This entry documents a search among 8 films that contain lanthanum for a work function of 3.94 eV (tolerance 0.05 eV), evaluating candidates individually with PBEsol in Quantum ESPRESSO. The table below lists, for each candidate, the mean nearest-neighbour distance obtained in earlier calculations.

| candidate | crystal structure | film | mean nearest-neighbour distance (Å) |
|---|---|---|---|
| LaNiSi2(001) | Cmcm | 8.2 Å | 2.503 |
| LaBi(001) | rock salt | 16.4 Å | 3.241 |
| LaIn3(111) | Cu3Au type | 10.8 Å | 3.231 |
| LaRu2P2(101) | I4/mmm | 7.5 Å | 2.455 |
| LaCuO3(11-20) | R-3c | 8.2 Å | 1.972 |
| Sr2CaLa3(11-20) | – | 12 Å, Ca at the surface | 3.515 |
| LaSbTe(100) | P4/nmm | 10.9 Å | 3.108 |
| LaPd3(111) | Cu3Au type | 4.8 Å | 2.801 |

For films that contain lanthanum, earlier results indicate that mean nearest-neighbour distance and work function mostly move in opposite directions. Candidates with a larger mean nearest-neighbour distance are therefore expected to have a smaller work function.

The search starts with LaPd3(111), which gives 3.38 eV.

Since the result is below target, LaRu2P2(101) is chosen for its smaller mean nearest-neighbour distance of 2.455 Å. It gives 4.72 eV.

A linear estimate from the last two results places the target near a mean nearest-neighbour distance of 2.656 Å. The closest remaining candidate is LaNiSi2(001), at 2.503 Å, which yields 3.88 eV.

The search ended without a match. Taken together, the results so far and the search rule place the wanted crystal at a mean nearest-neighbour distance between 2.455 Å and 2.503 Å, but none of the untried candidates falls in that range. The closest result was that of LaNiSi2(001), at 3.88 eV.